Target: a volume per atom of 9.95 Å³ for GeSnO4 (P2_1/c), within 0.02 Å³. The setting varied is biaxial strain in the (001) plane, and each run uses rigid-ion Morse in LAMMPS 22 Jul 2025. Calculations are restricted to -1.6, -0.8, 0, +0.8 and +1.6 %, with no values in between.

The search starts at -1.6 %, which gives 9.77 Å³. With the result too low and given that stretching a crystal usually gives it more volume, the search moves to -0.8 %: 9.88 Å³. A linear estimate from the last two runs puts the target near -0.29 %. The closest setting available, 0 %, gives 9.99 Å³. No setting meets the target. -0.8 % and 0 % are neighbours, and 9.95 Å³ lies between their results, but neither is within the tolerance. The closest is 0 %, at 9.99 Å³. A straight line between the two reaches 9.95 Å³ at about -0.29 %.